The aim is to find the biaxial strain in the (001) plane that gives SiO2 (C2) a minimum direct gap of 6.36 eV, to within 0.02 eV. Runs with PBE in CP2K 2026.2 settle the question. Runs are available only at the following settings: -1.5, -0.75, 0, +0.75 and +1.5 %.

A first run at 0 % yields 6.23 eV. Since the result lies below the target and one run says nothing about the trend, a second run is made at -0.75 %. It yields 6.30 eV.

A linear estimate based on the last two runs suggests -1.39 %. Since -1.5 % is the nearest setting available, that is where the next run goes. It gives 6.36 eV. That is within the tolerance of the target, so the search ends after three runs in total.